Finding the biaxial strain in the (100) plane that gives Na6WSiO8 (P2) a target strain normal to the plane

This section searches for the biaxial strain in the (100) plane at which Na6WSiO8 (P2) has a strain normal to the plane of -0.515 %, within 0.050 %. The runs use PET-OMAD-S in UPET 0.3.1. The data set covers -1, -0.5, +0.5 and +1 % and no intermediate settings.

First, at -0.5 %: 0.264 %. So far the result is too high, and a crystal that is stretched in a plane usually gets thinner across it. This points to +0.5 % as the next setting. It gives -0.255 %. A linear estimate from the previous two runs gives about +1.00 %. Next comes +1 %, the nearest available setting, with -0.496 %. That result is close enough to -0.515 %, and the search stops after three runs.

The table below lists every run described above, in the order in which they were made.

| strain (%) | normal strain (%) |
|---|---|
| -0.5 | 0.264 |
| 0.5 | -0.255 |
| 1 | -0.496 |